Adjustment of biaxial strain in the (001) plane to reach a target density in ZrSiS (P4/nmm)

Calculations with PBE in VASP are used to find the biaxial strain in the (001) plane at which the density of ZrSiS (P4/nmm) comes to 4.97 g/cm³, to within 0.01 g/cm³. Calculations are available only at -2.4, -1.2, 0, +1.2 and +2.4 %.

At 0 %, the starting point, the calculation gives 4.89 g/cm³. Stretching a crystal usually lowers its density, as is known. As the value so far is too low, the search continues with -2.4 %, which produces 5.02 g/cm³. A straight line through the two most recent results suggests the target near -1.5 %. The closest available setting is at -1.2 %, and there the value is 4.97 g/cm³. With 4.97 g/cm³ at -1.2 %, the target is met. In total, three runs were needed.